For InP (zinc blende), which pressure brings the Debye temperature to 292.6 K, within 0.5 K? We calculate it with PBEsol, using Quantum ESPRESSO. The available runs are at 0, 2, 4 and 8 GPa only.

We start at 0 GPa and get 294.0 K. The first run used an end of the available range and gave a value above the target. Only settings on one side remain, so 2 GPa is run next. It gives 292.7 K. 2 GPa gives 292.7 K, which is within range of 292.6 K. We are done after two runs.